## Search among crystals of space group P3m1 for a target maximum zone-centre phonon frequency without LO shift

Calculations with SevenNet-l3i5 in SevenNet 0.13.0 are made for one candidate at a time to find which of 11 crystals of space group P3m1 has a maximum zone-centre phonon frequency without LO shift of 178.47 cm⁻¹ to within 20.00 cm⁻¹.

The known mean atomic mass of each candidate is listed below.

\begin{tabular}{lr}
\hline
candidate & mean atomic mass (u) \\
\hline
TaMoN & 97.0 \\
ZnSiN2 & 30.4 \\
In3CuAg & 103.2 \\
Hf3Nb3Al2C4 & 76.3 \\
Si5Sn & 43.2 \\
BaTiTe3 & 113.6 \\
InAu2Pd & 153.8 \\
MgHg2SeS2 & 94.8 \\
ZrCdSeC & 73.7 \\
Al2SbAs & 62.7 \\
MgZn2CdTe4 & 97.2 \\
\hline
\end{tabular}

Among crystals of space group P3m1, a higher mean atomic mass has mostly gone with a lower maximum zone-centre phonon frequency without LO shift in earlier results, and the search uses this to choose the next candidate.

Starting with Si5Sn, the calculated maximum zone-centre phonon frequency without LO shift is 422.44 cm⁻¹.

Above target. The next candidate, ZrCdSeC, has a higher mean atomic mass of 73.7 u and returns 657.56 cm⁻¹.

ZrCdSeC deviates from the expected trend: its value moved away from the target. Mean atomic mass alone does not determine the outcome. Continuing. Since the result is above target, InAu2Pd is chosen for its higher mean atomic mass of 153.8 u. It gives 185.60 cm⁻¹.

This crystal meets the target, and no further candidates need to be checked.